### Finding a crystal with a given minimum direct gap among sheets that contain selenium

The aim is to find, among 10 sheets that contain selenium, one with a minimum direct gap of 1.74 eV, within a tolerance of 0.05 eV. The calculations use LDA in GPAW and are done one candidate at a time. For each candidate, the mean nearest-neighbour distance from earlier calculations is as follows.

<table>
<tr><th>candidate</th><th>form</th><th>mean nearest-neighbour distance (Å)</th></tr>
<tr><td>SnSe2</td><td>single layer</td><td>2.69</td></tr>
<tr><td>MoSe2</td><td>turned 180°, Se over a hollow</td><td>2.50</td></tr>
<tr><td>MoTeSe</td><td>2 layers</td><td>2.57</td></tr>
<tr><td>HfSeS</td><td>4 layers</td><td>2.55</td></tr>
<tr><td>Sc2Se3</td><td>single layer</td><td>2.60</td></tr>
<tr><td>WSe2</td><td>turned 180°, Se over Se</td><td>2.51</td></tr>
<tr><td>ScSnBiSe4</td><td>single layer</td><td>2.77</td></tr>
<tr><td>GeBi2Te2Se2</td><td>single layer</td><td>2.86</td></tr>
<tr><td>Hf2Se3S</td><td>single layer</td><td>2.57</td></tr>
<tr><td>Zr2HfSe6</td><td>single layer</td><td>2.64</td></tr>
</table>

For sheets that contain selenium, earlier results suggest that a larger mean nearest-neighbour distance usually comes with a smaller minimum direct gap, and the search follows this.

We start with Zr2HfSe6. Its minimum direct gap is 1.08 eV.

Too low. Moving to a smaller mean nearest-neighbour distance, the search takes WSe2, at 2.51 Å, which returns 1.75 eV.

That matches the target of 1.74 eV, so this crystal is the one sought.